Here the question is which crystal among 11 films that contain germanium reaches an electron affinity of 3.9 eV, within 0.1 eV. We calculate the electron affinity candidate by candidate with RPBE in SIESTA. The structures entering these calculations come from an earlier relaxation with PBEsol. Before starting, we gather the band gap of each candidate from earlier calculations in the following table.

```
candidate      crystal structure             film  band gap (eV)
GeSnO4(001)               P2_1/c            7.4 Å            0.9
GeSn2N4(010)              P2_1/m            8.3 Å            0.2
TiGeO4(100)                 Cmmm           12.8 Å            1.6
MgGeN2(11-20)               P3m1            6.4 Å            1.1
GeSn(0001)                  R-3m  7.1 Å, H-capped            0.4
Si2GeC(010)                   Cm            6.8 Å            0.3
Si3Ge2(110)                 C2/m  7.7 Å, H-capped            1.6
K2GeF6(10-10)              P-3m1           19.5 Å            6.2
Si2Ge3Sn(100)              I-4m2  8.1 Å, H-capped            1.0
GeTe(11-20)                  R3m            6.2 Å            0.5
ZnGeN2(010)               P2_1/c           15.9 Å            1.7
```

We can guide the search with a trend seen in earlier results for films that contain germanium: where the band gap is larger, the electron affinity is mostly smaller. We start with Si2GeC(010), whose electron affinity comes out as 4.5 eV. Because the value is above the target, we look for a larger band gap and take Si2Ge3Sn(100) (1.0 eV). Its result is 3.3 eV. A straight line through the last two results puts the target at a band gap of about 0.7 eV. Nearest remaining: GeTe(11-20) (0.5 eV), which gives 4.0 eV. This is the crystal we wanted, found after three runs.